Effect of biaxial strain in the (0001) plane on the volume per atom of LuYSe2F2 (R-3m)

The biaxial strain in the (0001) plane at which LuYSe2F2 (R-3m) attains a volume per atom of 20.6 Å³, within 0.1 Å³, is sought through calculations with PBEsol in SIESTA 5.4.2. Values exist only at -1.6, -0.8, 0, +0.8 and +1.6 %, with no intermediate settings.

Run one, at 0 %, gives 20.1 Å³.

With the current value too low, the search moves to +1.6 %, because stretching a crystal usually gives it more volume. This setting gives 20.6 Å³.

As this lies within the tolerance, no further runs are needed. The search took two runs.